We looked for a crystal among 8 crystals of space group R-3c whose minimum direct gap is 7.94 eV, within 0.10 eV, calculating one candidate at a time using HSE06+D3(BJ) in the unnamed plane-wave code. The geometries used here come from an earlier relaxation with PBEsol, not with the method that produced the tabulated values. Below are the candidates with their mean atomic mass, a property known in advance.

| candidate | mean atomic mass (u) |
|---|---|
| LuScO3 | 53.6 |
| ScAlO3 | 24.0 |
| TeO3 | 43.9 |
| LiNbO3 | 29.6 |
| YScO3 | 36.4 |
| Al2O3 | 20.4 |
| LiTaO3 | 47.2 |
| LiBiO3 | 52.8 |

Earlier data on crystals of space group R-3c point the way here. Those with a higher mean atomic mass mostly show a smaller minimum direct gap.

The search begins with TeO3, which gives 2.80 eV. That is too low, so a crystal with a lower mean atomic mass comes next: Al2O3, with a mean atomic mass of 20.4 u. It gives 7.99 eV. That matches the target of 7.94 eV, and the search ends with this crystal.